Target transverse speed of sound: candidates among crystals that contain arsenic

Using the unnamed code with PBEsol, we calculate the transverse speed of sound of 10 crystals that contain arsenic one by one until one comes to 4.78 km/s, within 0.05 km/s. The table lists the mean nearest-neighbour distance for each candidate, taken from earlier calculations.

```
candidate,structure,mean nearest-neighbour distance (Å)
Mg2GeSnAsP3,P1,2.42
RbSn2AsBr2,P-6m2,3.11
BaBiAsO6,P312,1.98
B3SbAsP,P3m1,2.03
Al3In3SbAs4P,Cm,2.48
GdAs,rock salt,2.90
Ga6SbAsP4,Cm,2.38
Zn3In3AsP2Te3,Cm,2.47
AlGa2Sb2As,C222_1,2.53
Al3AsPN,P3m1,2.16
```

Among crystals that contain arsenic, a larger mean nearest-neighbour distance has mostly gone with a lower transverse speed of sound in earlier results, and the search uses this as a guide.

First, Zn3In3AsP2Te3: the result is 2.20 km/s. The value is short of the target, so we pick B3SbAsP, whose mean nearest-neighbour distance is smaller at 2.03 Å. The calculation gives 4.77 km/s. The result is close enough to 4.78 km/s, and this crystal completes the search.